**Searching crystals of space group R3 for a target formation energy**

Which of 12 crystals of space group R3 has a formation energy of -0.6381 eV/atom, within 0.0500 eV/atom? To find out, I calculated the formation energy with PBEsol in SIESTA for one candidate after another. Here are the candidates with their volume per atom, as found in earlier calculations:

| candidate | volume per atom (Å³) |
|---|---|
| ZnCo4Ge3 | 12.021 |
| Co3PtSi4 | 11.533 |
| ScAlIn2O6 | 11.448 |
| Ni3PtGe4 | 13.652 |
| Ni4P3S5 | 13.677 |
| Co3NiGe4 | 12.210 |
| Co3PdSi4 | 11.416 |
| Ni3PtSi4 | 12.079 |
| Al4Co3Ni | 11.918 |
| SnAsPS6 | 19.799 |
| AlGa2InSe6 | 22.509 |
| MnFeBiSbO6 | 11.713 |

Among crystals of space group R3, the earlier calculations mostly pair a larger volume per atom with a higher formation energy. I applied this rule only to crystals of space group R3 when choosing the next candidate.

I calculated Co3NiGe4 first. The result was -0.2316 eV/atom. The value lies above the target, so I went on to Co3PdSi4, whose volume per atom is smaller (11.416 Å³). It gave -0.6105 eV/atom. This crystal is the one I was looking for, so the search ends here.